### Tuning the mean nearest-neighbour distance of BaHfH6 (R-3m) through the pressure

This search aims to find the pressure at which BaHfH6 (R-3m) attains a mean nearest-neighbour distance of 2.0136 Å, to within 0.0010 Å, using PBE calculations in the unnamed plane-wave code. Because the runs could be performed only at 0, 1.5, 3 and 6 GPa, the search for the wanted value is restricted to these settings.

At 0 GPa, the initial run gives 2.0409 Å.

The value so far was too high. Because pressure usually brings the atoms closer together, the next run used 3 GPa, which gave 2.0261 Å.

A linear estimate from the last two runs points to about 5.5 GPa, so we run at 6 GPa, the closest available setting, and obtain 2.0134 Å.

That is close enough to the target of 2.0136 Å, and the search is complete after three runs.

Each run described in this section appears in the table below, arranged in the order in which it was made.

| pressure (GPa) | mean nearest-neighbour distance (Å) |
|---|---|
| 0 | 2.0409 |
| 3 | 2.0261 |
| 6 | 2.0134 |